Finding the biaxial strain in the (110) plane that gives Ag (fcc) the wanted density

We look for the biaxial strain in the (110) plane at which Ag (fcc) has a density of 10.050 g/cm³, within 0.010 g/cm³, and run HSE06 calculations in the unnamed code to find it. We can run the calculations only at -1.5, -0.75, 0, +0.75 and +1.5 %.

We begin with -0.75 %, which gives 10.122 g/cm³. The current value is too high. Physics tells us that stretching a crystal usually lowers its density. On that basis we pick 0 % next and get 10.104 g/cm³. A straight line through the last two points meets the target at roughly +2.25 %. At +1.5 %, the nearest setting, we get 9.961 g/cm³. The linear estimate from the last two runs points to about +0.57 %, so we run the nearest setting, +0.75 %, and get 10.057 g/cm³. The result falls within the tolerance, and we stop after four runs.